## Worked exercise: setting the volume per atom of Se (Pm-3m) through the share of Se replaced by S

We wanted to find the share of Se replaced by S at which the volume per atom of Se (Pm-3m) came to 20.5 Å³, within 0.3 Å³, and answered this with r2SCAN+D4 calculations in VASP 6.6.1. The available settings were 0, 25, 75 and 100 %, and no calculations were made between or beyond them.

We began at 100 % and obtained 16.8 Å³. With the first run at the end of the available range and its result too low, every remaining candidate lay on one side. We took 25 % next and obtained 20.7 Å³. The value was within the tolerance of the target, which ended the search.